### Finding the strain along [1-100] under uniaxial stress that gives Si3Ge2Sn (P3m1) a chosen density

The question is which strain along [1-100] under uniaxial stress gives Si3Ge2Sn (P3m1) a density of 4.112 g/cm³, with a tolerance of 0.004 g/cm³. Runs with PET-MAD-S 1.6 in UPET settle it. Our calculations admit no settings other than -2, -1, 0, +1 and +2 %.

At -2 %, the starting point, the calculation yields 4.201 g/cm³. So far the value is too high. Given that stretching a crystal usually lowers its density, the search turns to -1 %, where the calculation yields 4.179 g/cm³.

From a linear estimate through the last two points, the target lies at about +2.0 %. At +2 %, the closest available setting, the calculation gives 4.114 g/cm³. This meets the target 4.112 g/cm³ within the tolerance and ends the search after three runs.

The table below collects the runs just described and keeps the order in which they were carried out.

```
strain (%)  density (g/cm³)
-2                    4.201
-1                    4.179
2                     4.114
```